At which biaxial strain in the (001) plane does the volume per atom of CaS (rock salt) come to 22.885 Å³, within 0.060 Å³? Calculations with PBE in CP2K answer this. You may choose from -1.5, -0.75, 0, +0.75 and +1.5 %, and no other settings are possible.

At 0 %, the first run gives 23.453 Å³. So far the result is too high, and it is known that stretching a crystal usually gives it more volume. The search therefore continues with −1.5 % and obtains 22.884 Å³. The target of 22.885 Å³ is now met within the tolerance, and the search is complete. Exactly 22.885 Å³ corresponds, by interpolation between the runs, to about −1.497 %.